# A wanted change in volume per atom among zinc-doped crystals that contain carbon

Target: a change in volume per atom of -0.64 %, tolerance 0.10 %, among 11 zinc-doped crystals that contain carbon. The calculations use PBEsol in VASP 6.6.1 and treat one candidate at a time.

From earlier calculations, the candidates have the following distances to the site's neighbours:

| candidate | crystal structure | defect | mean distance to neighbours (Å) |
|---|---|---|---|
| Hf2InC | P6_3/mmc | Zn-doped, cell of 32 atoms | 3.17 |
| Ag2CO3 | P2_1/m | Zn-doped, cell of 36 atoms | 2.04 |
| ZrHfAl4C5 | R3m | Zn-doped, cell of 33 atoms | 2.07 |
| LiC6 | P6/mmm | Zn-doped, cell of 28 atoms | 2.75 |
| LiCSN | P6_3mc | Zn-doped, cell of 32 atoms | 2.06 |
| Ta2AlC | P6_3/mmc | Zn-doped, cell of 32 atoms | 2.95 |
| Ti2GaC | P6_3/mmc | Zn-doped, cell of 32 atoms | 2.93 |
| SiC | wurtzite | Zn-doped, cell of 36 atoms | 2.04 |
| TiTaAlC | P-3m1 | Zn-doped, cell of 32 atoms | 2.95 |
| Zr2InC | P6_3/mmc | Zn-doped, cell of 32 atoms | 3.21 |
| NiCO3 | R-3c | Zn-doped, cell of 40 atoms | 2.09 |

Among zinc-doped crystals that contain carbon, earlier results show that a larger distance to the site's neighbours mostly goes with a smaller change in volume per atom. This guides the choice.

1. The candidate Zn-doped SiC goes first and gives 1.13 %.
2. That is too high, so the next candidate has a larger distance to the site's neighbours: Zn-doped NiCO3, at 2.09 Å. It gives 0.88 %.
3. Since the value is too high, we choose Zn-doped LiC6, whose distance to the site's neighbours is larger at 2.75 Å. Its result is 17.92 %.
4. The result for Zn-doped LiC6 breaks the expected trend and moves away from the target, so more than the distance to the site's neighbours counts. Since the value is too high, we choose Zn-doped Zr2InC, whose distance to the site's neighbours is larger at 3.21 Å. Its result is -0.73 %.

The result matches the target of -0.64 % within the tolerance. This is the crystal the search looks for.